We sought which of 10 crystals of space group P4mm has a maximum atomic spin moment of 2.546 μB, within 0.030 μB, calculating the maximum atomic spin moment one candidate at a time with LDA in CP2K 2026.2. All calculations were carried out on structures that had been relaxed beforehand using PBEsol.

From earlier calculations, the density of states near the Fermi level is available for all candidates. These values are listed below.

| candidate | DOS within 0.2 eV of the Fermi level (states/eV per atom) |
|---|---|
| MnFe2Co | 0.84 |
| ZnFeNiPb | 0.84 |
| Mn2Cu2SbAs | 0.58 |
| Mn3Co3Ni2 | 1.91 |
| FeNiHgPb | 0.90 |
| MnAlCdCu | 0.41 |
| Mn3GaCo3Ge | 0.93 |
| MnCdCoSi | 0.40 |
| Cr2Cu2AsP | 0.47 |
| Mn3CuAs2 | 0.67 |

Among crystals of space group P4mm, a higher density of states near the Fermi level has mostly gone with a smaller maximum atomic spin moment in earlier results, and the choice of candidates is guided by this.

The search starts with MnCdCoSi, which yields a maximum atomic spin moment of 2.686 μB. As the result is too high, Cr2Cu2AsP was taken next because of its higher density of states near the Fermi level, 0.47 states/eV per atom, and it gives 2.827 μB. For Cr2Cu2AsP, the result moved away from the target rather than toward it, indicating that more than the density of states near the Fermi level is at play. Being too high, this led us to a candidate with a higher density of states near the Fermi level, namely Mn2Cu2SbAs (0.58 states/eV per atom), for which the calculation gives 3.919 μB. This result for Mn2Cu2SbAs goes against the rule of thumb, moving away from the target, and so the density of states near the Fermi level cannot be all that matters. Being too high, this led us to a candidate with a higher density of states near the Fermi level, namely Mn3GaCo3Ge (0.93 states/eV per atom), for which the calculation gives 2.560 μB. The search therefore ends with this crystal, which is the one that was sought.